We look for a crystal with a minimum direct gap of 2.4 eV, give or take 0.1 eV, among 8 crystals of space group I-42d. The minimum direct gap is computed for one candidate after another, with PBE0 in the unnamed plane-wave code. From earlier calculations, the mean nearest-neighbour distance is already known for every candidate:

```
candidate  mean nearest-neighbour distance (Å)
ZnGeP2                                    2.34
ZnGeSb2                                   2.65
GaCuSe2                                   2.43
InCuSe2                                   2.49
CdGeP2                                    2.39
AlCuSe2                                   2.41
ZnGeAs2                                   2.45
CuBSe2                                    2.16
```

In earlier results for crystals of space group I-42d, the ones whose mean nearest-neighbour distance is larger mostly have a minimum direct gap that is smaller, so the mean nearest-neighbour distance is a useful guide here.

Our first calculation is for ZnGeSb2 and gives 1.1 eV. That is too low, so a crystal with a smaller mean nearest-neighbour distance is next: CdGeP2, whose mean nearest-neighbour distance is 2.39 Å. It gives 2.3 eV. With that, the crystal we were after is found, after two runs.